At what thickness of a film with (110) faces does the band gap of ThSiO4 (I4_1/amd) reach 4.79 eV, to within 0.02 eV? We answer this with calculations using r2SCAN in the unnamed code. Only the settings 5, 7.6, 10.1 and 12.6 Å are open to calculation, and no values in between can be tried.

Our first calculation is made at 7.6 Å. It gives 4.62 eV. This is too low, and a single run does not tell us which way to go. A second run at 5 Å gives 4.37 eV.

The result moved the wrong way, so the next run is at 10.1 Å, in the opposite direction. It gives 4.74 eV. Right direction, not far enough. At 12.6 Å, one step further, the result is 4.79 eV. The search is finished, since this value is close enough to 4.79 eV. It took four runs.

To keep track of the procedure, the table below shows every run in turn, from the first to the last.

```
thickness (Å)  band gap (eV)
7.6                     4.62
5                       4.37
10.1                    4.74
12.6                    4.79
```